# Looking among crystals that contain zirconium for a given volume per atom

Target: a volume per atom of 20.317 Å³ (tolerance 0.400 Å³) among 14 crystals that contain zirconium. I run PET-OMAD-S in UPET 0.3.1 on one candidate after another.

For all candidates the mean atomic mass is known beforehand, as listed here:

| candidate | structure | mean atomic mass (u) |
|---|---|---|
| ZrHfCN | R3m | 73.9 |
| Zr3HfC4 | P-43m | 62.5 |
| ZrSi2N4 | Pm | 29.1 |
| ZrTi2NbSi4 | Pmmm | 49.0 |
| ZrSiCN | P4/mmm | 36.3 |
| Zr5Hf3C2N6 | Pm | 68.7 |
| Zr4C3N | R-3m | 51.9 |
| ZrCu2Sb2 | P-3m1 | 92.4 |
| ZrHfC2 | C2/m | 73.4 |
| Zr3Si3N8 | R-3m | 33.6 |
| ZrHfTi3W3Si8 | Pmm2 | 74.3 |
| Zr3Hf | P6_3/mmc | 113.0 |
| Zr3CN2 | Immm | 52.3 |
| Zr2Ti2C3N | R-3m | 41.0 |

For crystals that contain zirconium, earlier results suggest that the volume per atom is mostly larger where the mean atomic mass is higher. I pick candidates on that basis. Run 1 is ZrHfTi3W3Si8, giving 15.291 Å³. Since the value is too low, I pick Zr3Hf, whose mean atomic mass is higher at 113.0 u. Result: 22.271 Å³. A straight line through the last two results puts the target at a mean atomic mass of about 102.2 u. Of the candidates left, ZrCu2Sb2 is nearest (92.4 u), and it gives 20.194 Å³. That is the one. I stop here.